Which biaxial strain in its plane gives MoTeSe (single layer) a maximum zone-centre phonon frequency without LO shift of 320 cm⁻¹, within 1 cm⁻¹? Each run is a PBEsol calculation in GPAW 26.7.0. The available settings are -2.4, -1.2, 0, +1.2 and +2.4 %, and no runs can be made at other values.

Initial setting -1.2 % gives 330 cm⁻¹. Too high. One run does not show which way to go, so a second run is made at +1.2 %: 324 cm⁻¹. Drawing a straight line through the last two results gives about +2.8 %. +2.4 % is the nearest setting and yields 321 cm⁻¹. That lies close enough to the target of 320 cm⁻¹, and the search stops here after three runs.